A crystal with a set surface energy among films that contain nickel

The task is to find a crystal with a surface energy of 1.8 J/m², within 0.1 J/m², among 10 films that contain nickel. Calculations run one by one with PW91 in SIESTA.

Earlier calculations give the mean nearest-neighbour distance for every candidate. These values are listed here.

```
candidate       crystal structure    film  mean nearest-neighbour distance (Å)
Ni2CuIr(110)                 Pmmm   4.2 Å                                2.518
NiIrGe2(010)               P2_1/m   3.6 Å                                2.395
Al3Ni2(0001)                P-3m1   9.8 Å                                2.439
NiCu2(001)                 I4/mmm   5.3 Å                                2.486
ZrNi(001)                    Cmcm   4.1 Å                                2.492
Ni3Mo(100)                   Pmmn   6.4 Å                                2.492
NiSi(001)                   P2_13   8.9 Å                                2.339
NiW(101)                   P4/mmm  10.8 Å                                2.605
Co2NiIr(110)                 Pmmm   6.3 Å                                2.488
Li2NiAuO4(100)              I-4m2   8.6 Å                                1.989
```

Among films that contain nickel, a larger mean nearest-neighbour distance mostly goes with a higher surface energy. This is known from earlier results. The search uses it to pick candidates.

1. The search starts with NiIrGe2(010), which gives 1.2 J/m².
2. The value is too low, so the search moves to a larger mean nearest-neighbour distance. Ni2CuIr(110) has 2.518 Å, and its result is 2.3 J/m².
3. Drawing a straight line through the last two results gives a mean nearest-neighbour distance of about 2.462 Å. Al3Ni2(0001), at 2.439 Å, is the nearest candidate left. Its result is 1.8 J/m².

This crystal fits. The search is complete after three runs.